A search over the biaxial strain in the (110) plane for a wanted strain normal to the plane of TiCu (P4/nmm)

The question here is which biaxial strain in the (110) plane gives TiCu (P4/nmm) a strain normal to the plane of 0.677 %, to within 0.200 %. Calculations with HSE06, run in the unnamed code, are used to answer it. We can perform runs at -3, -1.5, +1.5 and +3 %, but at no other settings.

Run 1 is made at -3 %. It gives 1.562 %.

The value so far is too high. Since a crystal that is stretched in a plane usually gets thinner across it, the next run moves to -1.5 %, which gives 0.794 %. With this the target of 0.677 % is met within the tolerance, and the search is complete.